The task is to find the biaxial strain in the (0001) plane at which the volume per atom of AlBiO3 (R3c) reaches 11.613 Å³, within 0.040 Å³. We answer it with PBE calculations in CP2K. Calculations are available only at -2, -1, 0, +1 and +2 %, so the answer has to be chosen from among these settings.

The search opens with a run at 0 %, which gives 11.494 Å³. We know that stretching a crystal usually gives it more volume. With the value so far too low, this tells us to continue with +2 %, and that run yields 11.885 Å³. Drawing a straight line through the last two results, we expect the target near +0.6 %. We therefore run at +1 %, the closest available setting, and obtain 11.688 Å³. Since no further setting lies between 0 % and +1 %, and neither of their results is within the tolerance of the target, no setting satisfies the condition. The closest is +1 %, which gives 11.688 Å³. Linear interpolation between the two results suggests that 11.613 Å³ would be met at about +0.6 %.